For Pt (fcc), the question was which biaxial strain in the plane normal to [111] would bring the energy above the undeformed crystal to 2.6 meV/atom, within 0.7 meV/atom. Runs with r2SCAN in the unnamed code were made to settle it. Only -2.5, -2.08, -1.67, -1.25, -0.83 and -0.42 % were open to calculation, so the answer had to be chosen from among these values.

The search started with a run at -1.25 %, which gave 5.0 meV/atom. Given a value that was too high, and given that the energy rises as the crystal is deformed further, the search moved to -0.83 %. The calculation returned 2.2 meV/atom. This fell within the tolerance, so the search was complete after two runs.